The goal is a density of states near the Fermi level of 1.531 states/eV per atom, with a tolerance of 0.040 states/eV per atom, among 11 crystals of space group P4mm that contain nickel. We work through them one by one with LDA calculations in VASP 6.6.1. So before starting, here is the volume per atom of each candidate, as found in earlier calculations.

| candidate | volume per atom (Å³) |
|---|---|
| Al3NiPtRu | 12.834 |
| Fe3CoNiPd | 11.382 |
| CoNiCu2 | 10.470 |
| Al3NiRhRu | 12.475 |
| NiPdSi2 | 12.494 |
| MnFe3CoNi | 9.897 |
| NiPtSi2 | 12.764 |
| TiFeNiRe | 12.296 |
| NiIrSi2 | 12.408 |
| TiNb2NiCu6 | 12.647 |
| Co3Ni3Sb2 | 11.958 |

The choice is guided by earlier results for crystals of space group P4mm that contain nickel, in which a larger volume per atom mostly came with a lower density of states near the Fermi level.

1. Let's begin with NiPtSi2. Its density of states near the Fermi level is 0.248 states/eV per atom.
2. The value is below the target, so we move to MnFe3CoNi, with its smaller volume per atom of 9.897 Å³. It gives 1.558 states/eV per atom.

This result falls within the tolerance, which makes this crystal the one being looked for.